Which biaxial strain in the (100) plane gives Pb4TeSeS2 (Pm) a density of 7.64 g/cm³ within 0.01 g/cm³? Runs with rev-vdW-DF2 in Quantum ESPRESSO answer this. Of all settings, only 0, +0.75, +1.5 and +2.25 % can be used for runs.

At +1.5 %: 7.58 g/cm³.

Current value: too low. Because stretching a crystal usually lowers its density, the search moves to 0 % and obtains 7.70 g/cm³.

A straight line through the last two runs reaches the target at about +0.75 %. The nearest available setting, +0.75 %, gives 7.64 g/cm³.

The search is complete after three runs, as this result lies within tolerance.